The aim is to find the biaxial strain in the (010) plane giving Al2AsN (Cm) an in-plane stress of 0.681 GPa, accurate to 0.100 GPa. Each run is a SevenNet-l3i5 calculation in SevenNet. Only the settings -1, -0.5, +0.5 and +1 % are available for runs.

We start at -1 %, which gives -1.521 GPa. The value so far is too low. Since more stretching needs more tensile stress, the next run moves to -0.5 %, which gives -0.754 GPa. A straight line through the last two runs reaches the target at about +0.44 %. The nearest available setting is +0.5 %, which gives 0.745 GPa. The result lies within the tolerance, which ends the search after three runs.